**ZrPbSeO2 (P4/mmm): finding the pressure that gives the wanted minimum direct gap**

To find the pressure at which the minimum direct gap of ZrPbSeO2 (P4/mmm) comes to 1.791 eV, give or take 0.010 eV, I did a series of GLLB-SC runs in GPAW. Before these calculations, the structures had been relaxed with PBEsol. Runs are possible at 0, 2.5, 5 and 7.5 GPa and at no other settings.

First run: 0 GPa, result 1.937 eV. Since the starting setting was already an extreme one and the result was too high, I could only move in one direction. The next run, with 5 GPa, gives 1.794 eV. This lies within the tolerance, which ends the search after two runs.